**Matching a wanted minimum direct gap among crystals that contain iron**

Among 8 crystals that contain iron, we seek one whose minimum direct gap is 1.199 eV, within 0.040 eV. Calculations with LDA in GPAW check the candidates one at a time. For each candidate, the mean nearest-neighbour distance comes from earlier calculations. They are listed here.

\begin{tabular}{lrr}
\hline
candidate & structure & mean nearest-neighbour distance (Å) \\
\hline
CeFe4P12 & Im-3 & 2.2383 \\
Mg2FeH6 & Fm-3m & 1.6920 \\
Ba2FeI6 & Fm-3m & 2.8185 \\
Ca2FeH6 & Fm-3m & 1.7673 \\
BaCdFeH6 & F-43m & 1.7924 \\
VFeSb & half-Heusler & 2.4531 \\
Sr2FeH6 & Fm-3m & 1.8110 \\
BaZnFeH6 & F-43m & 1.7823 \\
\hline
\end{tabular}

The choice follows a trend seen in earlier results for crystals that contain iron. In these crystals, the minimum direct gap mostly falls as the mean nearest-neighbour distance rises. A larger mean nearest-neighbour distance usually means a smaller minimum direct gap.

The first candidate is BaZnFeH6. Its minimum direct gap comes out at 1.491 eV. That is too high. So the next crystal should have a larger mean nearest-neighbour distance. We pick Sr2FeH6, with 1.8110 Å. It gives 1.204 eV. This crystal is the one that was sought, and the search stops.